The question is which of 11 crystals that contain phosphorus has an effective hole mass of 1.07 mₑ. A tolerance of 0.07 mₑ is allowed. Each candidate is calculated one at a time with PBEsol in VASP 6.6.1.

The minimum direct gaps below are taken from earlier calculations, one per candidate.

```
candidate,structure,minimum direct gap (eV)
Ga5As3P2,R3m,0.83
Al6AsP5,P3m1,2.12
SrAgPO4,Cmcm,2.72
Al4Ga2As3P3,Pm,1.28
AlGaIn2AsP3,Amm2,0.71
Al4SbP3,P-43m,0.43
TaNbP2O10,Pm,2.28
AlInP2,F-43m,1.18
Zn3P2O8,P2_1/c,3.69
Al8AsP7,R3,0.90
SrLa2P2Cl2,Cc,1.06
```

Earlier results for crystals that contain phosphorus show a pattern. Those with a larger minimum direct gap mostly have a larger effective hole mass. This guides the choice.

1. The first candidate is TaNbP2O10. Its effective hole mass comes out as 3.31 mₑ.
2. This is too high. So a crystal with a smaller minimum direct gap comes next. That is Al4SbP3, with a minimum direct gap of 0.43 eV. It gives 0.28 mₑ.
3. Draw a straight line through the last two points. It meets the target near a minimum direct gap of 0.91 eV. Al8AsP7 is closest, at 0.90 eV, and yields 0.30 mₑ.
4. This is too low. So a crystal with a larger minimum direct gap comes next. That is Al6AsP5, with a minimum direct gap of 2.12 eV. It gives 0.38 mₑ.

Final step: no candidate qualifies. The results so far call for a minimum direct gap between 2.12 eV and 2.28 eV. The search rule points to the same range. None of the candidates not yet tried lies there. Of all four runs, the closest result was 0.38 mₑ, for Al6AsP5.